The question in this part is which of 13 crystals that contain indium has a band gap of 0.54 eV, within 0.04 eV, where the band gap is calculated for one candidate at a time with PBE+D3(BJ) in VASP.

The table below gives the formation energy for each candidate, taken from earlier calculations.

| candidate | structure | formation energy (eV/atom) |
|---|---|---|
| ScIn2AsP2 | P-6m2 | -0.1974 |
| InBN2 | R3 | -0.1404 |
| Al2In2Se3S | P3m1 | -0.5869 |
| NbInP2I2 | P2/m | -0.1287 |
| Ga5InSe4S2 | Cm | -0.5828 |
| Zn2In2S5 | P-3m1 | -0.6137 |
| Al2In4Se3S3 | Cm | -0.5834 |
| Al2Ga2In4Se5S3 | Pm | -0.5918 |
| In2Au3SnBi3 | P3m1 | -0.0885 |
| ScIn2SbP2 | P-6m2 | 0.0350 |
| Ga4In4Se5S3 | Pm | -0.5437 |
| In8Se5S3 | Pm | -0.5127 |
| Al2Ga9InSe12 | P31m | -0.5659 |

For crystals that contain indium, earlier results indicate that a higher formation energy usually goes together with a smaller band gap. This helped in deciding which candidate to try.

The search begins with Al2Ga9InSe12, for which the calculation gives 0.98 eV. As this is too high, a crystal with a higher formation energy was needed, so ScIn2AsP2 (formation energy of -0.1974 eV/atom) came next and gave 0.00 eV. Since the result is too low, I chose a crystal with a lower formation energy next, namely In8Se5S3 (-0.5127 eV/atom), and it gives 0.52 eV. This meets the target of 0.54 eV within the tolerance, so the search ends with this crystal after three runs.